Exercise: which of 11 crystals that contain indium has a density of states at the Fermi level of 0.09 states/eV per atom, within 0.02 states/eV per atom? The density of states at the Fermi level is calculated with LDA in VASP 6.6.1, one candidate at a time. From earlier calculations, the candidates have the following values of mean nearest-neighbour distance.

```
candidate           mean nearest-neighbour distance (Å)
CsIn4Se3 (P4/mmm)                                3.0052
In2Au (CdI2 type)                                2.7872
InPt3 (Cu3Au type)                               2.8093
TiInN2 (P4/mmm)                                  2.1879
InBi (R-3m)                                      3.3735
InCuO (Cmme)                                     1.9713
InBi (Pmmn)                                      3.0813
InBi (zinc blende)                               2.8808
In2CO (P3m1)                                     2.1667
InCuSe (Cmme)                                    2.4133
InCuS (Cmme)                                     2.3063
```

Guide: in earlier results for crystals that contain indium, the density of states at the Fermi level is mostly higher where the mean nearest-neighbour distance is larger. Candidate 1 is InBi (R-3m), which gives 0.55 states/eV per atom. This is too high, so a crystal with a smaller mean nearest-neighbour distance comes next: InCuSe, with a mean nearest-neighbour distance of 2.4133 Å. It gives 0.25 states/eV per atom. Since the value is too high, InCuO follows, its mean nearest-neighbour distance being smaller at 1.9713 Å. It yields 0.10 states/eV per atom. This crystal meets the tolerance and ends the search.